The aim is to set the strain along [1-100] under uniaxial stress so that HfSe2 (CdI2 type) reaches a density of 7.171 g/cm³, to within 0.007 g/cm³. Calculations with rVV10 in VASP are used for this. Only a fixed set of settings is allowed: -1.6, -0.8, 0, +0.8 and +1.6 %.

At 0 %, the starting point, the value is 7.200 g/cm³. The current value is too high. It is known that stretching a crystal usually lowers its density. This points towards +1.6 %, which gives 7.135 g/cm³. A straight line through the last two runs reaches the target at about +0.71 %. The nearest setting available is +0.8 %. It gives 7.168 g/cm³. That is close enough to 7.171 g/cm³. The search stops after three runs.

The following table gathers the runs just described. The order is that in which they were made.

```
strain (%)  density (g/cm³)
0                     7.200
1.6                   7.135
0.8                   7.168
```